**Tuning the lattice parameter a of TiPtGe (half-Heusler) through the share of Pt replaced by Pd**

Using Quantum ESPRESSO and PBEsol, we look for the share of Pt replaced by Pd at which the calculated lattice parameter a of TiPtGe (half-Heusler) equals 5.882 Å, allowing a deviation of 0.002 Å. For this task, the runs have been set up at 0, 25, 50, 75 and 100 % and at no other settings.

The first calculation, at 25 %, yields 5.907 Å.

Because the result is too high and a single run says nothing about the direction, we add a run at 75 %. The result is 5.891 Å.

Since the last step helped but fell short, we take a further step to 100 %. The result is 5.882 Å.

This result is within the tolerance, which completes the search.

The runs discussed so far are summarised below, in the sequence in which they were performed.

| share replaced (%) | a (Å) |
|---|---|
| 25 | 5.907 |
| 75 | 5.891 |
| 100 | 5.882 |